The task was to find which of 10 crystals that contain lead has a band gap of 3.7 eV, within 0.2 eV. The band gap was calculated for one candidate at a time with LDA (VWN) in FLEUR. The crystal structures had been relaxed with PBE beforehand. The candidates and their known mean atomic mass were as follows.

```
candidate          structure  mean atomic mass (u)
SiSn2Pb                 Pmm2                118.18
Mg3PbF8                 Cmmm                 36.01
PbTiO3      cubic perovskite                 60.61
Ca3PbF8                 Cmmm                 39.95
Pb6SeS5                 C2/m                123.54
PbCl2                 rutile                 92.70
SrTi2PbO6             P4/mmm                 48.65
Li4Cd2SnPb              R-3m                 72.31
SnPbSe2                 R-3m                120.96
Sr3PbF8                 Cmmm                 51.84
```

Previous results for crystals that contain lead had shown that a higher mean atomic mass was mostly accompanied by a smaller band gap, and the next pick was based on this. A first calculation for PbTiO3 returned 1.6 eV. With the result too low, the search moved to a lower mean atomic mass: Mg3PbF8 (36.01 u), which gave 3.6 eV. This crystal matched the requirement, and the search ended after two runs.